Strain along [0001] under uniaxial stress needed for a given mean nearest-neighbour distance of Zr3Si5C8 (P3m1)

For Zr3Si5C8 (P3m1), the strain along [0001] under uniaxial stress is adjusted until the mean nearest-neighbour distance comes to 1.9569 Å, within 0.0010 Å. The mean nearest-neighbour distance is calculated with SevenNet-l3i5 in SevenNet. Runs are available only at -1, 0, +1 and +2 %.

Run one is at 0 % and gives 1.9503 Å. The last result was too low. The next setting was chosen on the side indicated by a known effect. That effect is that stretching a crystal usually moves its atoms apart. With +1 %, the value is 1.9573 Å. This meets the target. At +1 %, the value is 1.9573 Å.